# Setting the mean nearest-neighbour distance of AlSb (zinc blende) with the thickness of a film with (110) faces: a worked example

Which thickness of a film with (110) faces gives AlSb (zinc blende) a mean nearest-neighbour distance of 2.684 Å? We accept any result within 0.001 Å. To find out, we run PBE calculations in Quantum ESPRESSO. Keep in mind that only a few settings are available. They are 4.4, 8.8, 13.2 and 17.6 Å.

We begin at 4.4 Å. The first run gives 2.638 Å.

A result that is too low at the outermost setting leaves only one direction open. The subsequent run therefore used 13.2 Å, for which the value was 2.682 Å.

The last step went the right way. It did not go far enough. So we continue to 17.6 Å, which gives 2.684 Å.

That is what we wanted. The target of 2.684 Å is reached within the tolerance, and the search ends after three runs.